The target is a volume per atom of 15.10 Å³ for Ca2PbF6 (P-3m1), within 0.01 Å³. The setting to vary is biaxial strain in the (11-20) plane. Each run uses SevenNet-0 in SevenNet. The settings at which a calculation may be performed are restricted to -0.5, 0, +0.5 and +1 %.

The search begins at +0.5 %. There the value is 15.24 Å³. So far the result was too high. It is known that stretching a crystal usually gives it more volume. That pointed to 0 % as the next setting. The run gave 15.17 Å³. A straight line through the last two runs reaches the target at about -0.50 %. The nearest available setting is -0.5 %. It gives 15.10 Å³. This is within the tolerance. The search ends here.